Strain along [100] under uniaxial stress as a control on the minimum direct gap of Ba3ZrTi2O9 (P4mm)

I sought the strain along [100] under uniaxial stress at which the minimum direct gap of Ba3ZrTi2O9 (P4mm) comes to 1.945 eV with a tolerance of 0.005 eV, running PBEsol calculations in VASP at several settings. The available data are limited to the settings 0, +1, +2 and +3 %.

At 0 %, the starting point, the result is 2.015 eV.
I began at one end of the range of settings, and the result there was too high. All remaining candidates lie on the opposite side, so the second run uses +2 %. It gives 1.946 eV.
The result falls within the tolerance, and two runs were enough to reach it.